For Ni (fcc), I look for the thickness of a film with (110) faces at which the mean nearest-neighbour distance comes to 2.4219 Å, within 0.0040 Å, using PET-OMat-S in UPET 0.3.1. The available runs cover 3.7, 7.3, 11 and 14.7 Å, with nothing in between.

I start at 7.3 Å and get 2.3921 Å. The value lies below the target. To find the direction, I add a run at 14.7 Å, which gives 2.4335 Å. Since the runs at 7.3 Å and 14.7 Å bracket the target, I run 11 Å in between and get 2.4200 Å. That is within the tolerance, and the search stops here.